**Picking one crystal from crystals of space group I-4m2 by its minimum direct gap**

Target: a minimum direct gap of 2.99 eV, within 0.10 eV, among 13 crystals of space group I-4m2. Calculations run one candidate at a time, with PBE0 in VASP. Before these runs, all structures were relaxed using PBE.

The mean atomic mass is already known for every candidate and is listed below.

| candidate | mean atomic mass (u) |
|---|---|
| Cd2PbSe2S | 103.67 |
| Ga3AsP2 | 57.67 |
| Al2Ga3P5 | 41.80 |
| TiSnO4 | 38.43 |
| Zn4HgS5 | 62.24 |
| BeCd2Se2S | 70.64 |
| Al2Ga3N5 | 33.32 |
| ZrHfO4 | 55.62 |
| ZnCd2Te3 | 112.17 |
| Cd5Te3Se2 | 110.28 |
| Al2Ga3As5 | 63.77 |
| Al3AsP2 | 36.30 |
| ZrTiO4 | 33.85 |

Among crystals of space group I-4m2, a higher mean atomic mass has mostly gone with a smaller minimum direct gap in earlier results, so that guides which candidate to try.

Al3AsP2 is calculated first and gives 3.30 eV. The value lies above the target. A higher mean atomic mass is called for, and Al2Ga3P5, at 41.80 u, gives 2.92 eV. Found after two runs: this crystal is within the tolerance of the target value.